The task is to find the pressure at which TcN (Pm-3m) has a density of 8.61 g/cm³, within 0.01 g/cm³. Calculations with MACE-MPA-0, run in MACE 0.3.16, provide the answer. The available runs cover 0, 1.5, 3 and 6 GPa and nothing in between.

We start at 0 GPa and obtain 8.39 g/cm³. The value so far is too low. Since pressure raises the density, the next setting to try is 3 GPa, which gives 8.50 g/cm³. Treating the change between the last two runs as linear, we expect the target near 6.0 GPa. The run at 6 GPa, the nearest available, gives 8.61 g/cm³. This lies close enough to the target to end the search.